**Ti8CN3 (P2/m): lattice parameter a against pressure**

At which pressure does the lattice parameter a of Ti8CN3 (P2/m) reach 4.8756 Å, to within 0.0040 Å? Calculations with PBEsol in SIESTA 5.4.2 answer this. No setting other than 0, 3, 6, 9 and 12 GPa can be run.

Starting at 0 GPa, the value comes out at 4.9370 Å.

So far the result is too high. It is known that pressure usually shortens the lattice parameters. The search therefore moves to 6 GPa, which gives 4.8932 Å.

A straight line through the two latest points meets the target at roughly 8.4 GPa. Next is 9 GPa, the nearest available, giving 4.8738 Å.

This lies close enough to the target of 4.8756 Å, and the search stops after three runs.

The runs so far, listed in the order in which they were carried out.

```
pressure (GPa)	a (Å)
0	4.9370
6	4.8932
9	4.8738
```